The task was to find the strain along [001] under uniaxial stress that brought the maximum atomic spin moment of MnAl4Au (I422) to 2.23 μB, within 0.01 μB. Calculations were done with PBE in Quantum ESPRESSO 7.5. The search was limited to the settings for which runs were possible, namely -0.75, 0, +0.75 and +1.5 %.

The first run, at 0 %, gave 2.21 μB. The value was below the target, and the direction was not yet known, so we tried +0.75 % next. This gave 2.17 μB.

Since the step had gone in the wrong direction, we tried -0.75 % on the other side and obtained 2.24 μB. That result lay close enough to the target of 2.23 μB, so no further runs were made. By interpolation, the setting for exactly 2.23 μB was about -0.500 %.